Surface energy across films with (111) faces: finding a match to the target

Out of 14 films with (111) faces, which one has a surface energy of 0.635 J/m² within 0.060 J/m²? Candidates are calculated one at a time with CHGNet 0.3.0 in the chgnet package to answer this.

Here are the values of mean nearest-neighbour distance for the candidates, all from earlier calculations:

```
candidate   crystal structure    film  mean nearest-neighbour distance (Å)
Ir(111)                   fcc   8.8 Å                               2.6804
K2S(111)         antifluorite  17.2 Å                               3.2375
FePd3(111)         Cu3Au type   4.4 Å                               2.5458
Ti(111)                   fcc  19.0 Å                               2.8310
Sn(111)                   fcc   8.2 Å                               3.2990
Mo(111)                   bcc  12.8 Å                               2.6341
Co(111)                   fcc  10.0 Å                               2.4325
Pd3Sn(111)         Cu3Au type  13.8 Å                               2.8056
Ni3Sn(111)         Cu3Au type   4.2 Å                               2.4732
ScPt3(111)         Cu3Au type   9.2 Å                               2.7773
MgTe2(111)               Pa-3   4.1 Å                               2.7537
YSn3(111)          Cu3Au type  10.7 Å                               3.1935
Ni(111)                   fcc  12.0 Å                               2.4657
Cu2O(111)               Pn-3m   7.5 Å                               1.8306
```

For films with (111) faces, earlier results show that the surface energy is mostly lower where the mean nearest-neighbour distance is larger, so the search follows that trend.

Starting with YSn3(111), the calculation gives 0.333 J/m².

That is too low, so the next candidate should have a mean nearest-neighbour distance that is smaller: Ti(111), with 2.8310 Å. It gives 0.613 J/m².

Since this meets the target value 0.635 J/m², the search is finished.